# Target formation energy among crystals that contain palladium

Task: find which of 14 crystals that contain palladium has a formation energy of -0.59 eV/atom, within 0.03 eV/atom. The formation energy is calculated for one candidate at a time with LDA in SIESTA 5.4.2.

From earlier calculations, the candidates have the following values of mean nearest-neighbour distance:

```
candidate      structure  mean nearest-neighbour distance (Å)
InAu2Pd           P4/mmm                                2.866
Pd3Pb2S2            R-3m                                2.498
Pd3IrSi4              Pm                                2.395
PdPtSiGe          Pmc2_1                                2.452
VPdPt               Pmmn                                2.634
TiPd2               Immm                                2.646
PdSi           CsCl type                                2.608
PdPt3Te4              Cm                                2.613
AgPd3         Cu3Au type                                2.740
CuAgPdSn           F-43m                                2.719
MnFePdPt            Pmm2                                2.629
InAgAuPd3           P3m1                                2.708
Pd2Si       antifluorite                                2.429
NiPd2PtGe4            Pm                                2.429
```

In earlier results on crystals that contain palladium, mean nearest-neighbour distances and formation energies mostly rise together, a larger mean nearest-neighbour distance going with a higher formation energy. The search relies on this. Pd3Pb2S2 comes first and gives -0.51 eV/atom. To lower the result, Pd2Si is tried, with a smaller mean nearest-neighbour distance of 2.429 Å. It gives -0.64 eV/atom. The last two results give a linear estimate of about 2.456 Å for the mean nearest-neighbour distance, so PdPtSiGe, at 2.452 Å, is next. It gives -0.57 eV/atom. This crystal is the one sought, and the search ends.